We want the biaxial strain in the (0001) plane at which Pb2TeSe (R-3m) has a volume per atom of 32.37 Å³, to within 0.03 Å³, and we find it with PET-OMat-S calculations in UPET 0.3.1. Results can be obtained for -1, -0.5, 0, +0.5 and +1 % and nothing in between.

At +1 %, the first calculation comes out at 32.86 Å³. Physics gives a clear hint here, since stretching a crystal usually gives it more volume. As the value so far is too high, the next step is 0 %, which yields 32.62 Å³.

A linear estimate from the last two runs points to about −1.04 %. The nearest setting we can use is −1 %, and it gives 32.35 Å³. That is close enough, and the search ends.